The target is a minimum direct gap of 4.2 eV, within 0.1 eV, among 11 crystals that contain indium. We evaluate the candidates singly with HSE06@PBE in GPAW. A relaxation with LDA precedes these calculations and fixes the structures.

The table lists the mean atomic mass of each candidate, which is already known.

| candidate | structure | mean atomic mass (u) |
|---|---|---|
| AlGa2In2As5 | Cm | 77 |
| Al2GaInS6 | Cm | 43 |
| AlInAsP | R3m | 62 |
| Al2GaInSe6 | Cm | 71 |
| In2Si2O7 | C2/m | 36 |
| ZnAlInS4 | I-4 | 48 |
| YInAg2Te4 | I-4 | 116 |
| Ga3InO6 | R3 | 42 |
| GaIn5P6 | Pm | 69 |
| In2Se3 | P6_1 | 93 |
| AgInTe2 | I-42d | 119 |

The choice follows a trend in earlier results for crystals that contain indium: a higher mean atomic mass usually comes with a smaller minimum direct gap.

We begin with AgInTe2, which gives 1.0 eV.

The result falls short of the target. We therefore pick ZnAlInS4, whose mean atomic mass is lower at 48 u, and obtain 3.4 eV.

Too low. The next candidate, In2Si2O7, has a lower mean atomic mass (36 u) and yields 5.0 eV.

A linear estimate from the last two results suggests a mean atomic mass of about 42 u. Among those left, Ga3InO6 is nearest, at 42 u. Its result is 4.2 eV.

The search therefore ends with this crystal after four runs.